The question addressed was at which pressure the lattice parameter a of Al2CuAuSe4 (I-4) attains 5.653 Å, within 0.005 Å. It was answered by HSE06 calculations performed with VASP. Only the settings 0, 1, 2 and 4 GPa can be used for the runs.

The first run, at 0 GPa, gave 5.756 Å. A value that is too high has been obtained up to this point. Since pressure usually shortens the lattice parameters, the setting 2 GPa is selected next, and the result is 5.702 Å. A linear estimate from the two most recent runs gives about 3.8 GPa. Since 4 GPa is the nearest available setting, it was used. The result was 5.654 Å. The tolerance is met, and the search is concluded with three runs in total.